Goal: a density of 4.82 g/cm³ for Zn2Cd2SeS3 (P3m1), within 0.02 g/cm³, by choice of biaxial strain in the (0001) plane. The runs are done with PET-OMAD-S in UPET 0.3.1. The choice of settings is limited to -3, -1.5, 0, +1.5 and +3 %.

At 0 %, the first calculation yields 4.85 g/cm³. So far the result is too high. We know that stretching a crystal usually lowers its density. This points to +3 % as the next setting, which gives 4.67 g/cm³. The target lies between the results at 0 % and +3 %, so the next run is at +1.5 %. It gives 4.76 g/cm³. Both neighbouring settings, 0 % and +1.5 %, miss the tolerance, although the target of 4.82 g/cm³ lies between their results. The search therefore reports 0 % as the closest, with 4.85 g/cm³. Interpolating linearly between the two results gives an estimate of about +0.5 %.